### Uniaxial strain along z required for a given shortest interatomic distance of Mg2Sn (Fm-3m)

This search looks for the uniaxial strain along z that gives Mg2Sn (Fm-3m) a shortest interatomic distance of 2.927 Å, allowing 0.002 Å. All runs are done in the unnamed code with PBE. The settings at which a run can be performed are -3, -2.5, -2, -1, 0, +0.5, +1.5, +2, +2.5 and +3 %, and no intermediate values are available.

At 0 %, the first calculation yields 2.952 Å. −2.5 % is chosen next because the value so far is too high and stretching a crystal usually moves its atoms apart. It gives 2.928 Å. This meets the target of 2.927 Å within the tolerance, and the search is complete after two runs.